Here the band gap of NaS (P-62m) should come out at 0.782 eV, within 0.005 eV. The unknown is the strain along [1-100] under uniaxial stress. We search for it with PBE runs in GPAW 26.7.0. Only a fixed set of settings is allowed: -3, -2, -1 and 0 %.

To begin, we take −2 %. This yields 0.768 eV. This falls short of the target. One result alone does not show the direction, so the next run is at −3 %. It returns 0.737 eV. That step went the wrong way. We turn back and try 0 %, on the other side. It gives 0.821 eV. A linear estimate from the last two points puts the target near −1.4 %. We run at −1 %, the closest setting on offer, and get 0.795 eV. No setting meets the target. The settings −2 % and −1 % are neighbours, and 0.782 eV falls between their results. Both miss the tolerance. The nearer is −1 %, with 0.795 eV. Linear interpolation puts the target at roughly −1.5 %.